For Si4Ge5Sn (Cm), the aim is a volume per atom of 23.9 Å³ within 0.1 Å³, reached by varying the biaxial strain in the (010) plane. The runs use PBE in GPAW 26.7.0. Runs can be carried out at 0, +1.2, +2.4 and +3.6 %, and at no other setting.

A first calculation at +2.4 % yields 24.3 Å³.
It is known that stretching a crystal usually gives it more volume. As the result so far is too high, the search moves to +1.2 %, where the value is 23.9 Å³.
The result therefore matches the target of 23.9 Å³ within the tolerance, and no further runs are needed.